We looked for the biaxial strain in the (001) plane at which the volume per atom of GaAlAs2 (P-4m2) comes to 23.966 Å³, allowing a tolerance of 0.050 Å³. Each run used PET-OMat-S in UPET. Bear in mind that we can only look at -2, -1, 0, +1 and +2 %, since those are the settings for which runs can be done here.

The first run, at 0 %, gives 23.677 Å³. The value so far is too low. Since stretching a crystal usually gives it more volume, the next setting to try is +1 %, which gives 23.933 Å³. That meets the target within the tolerance, which ends the search after two runs.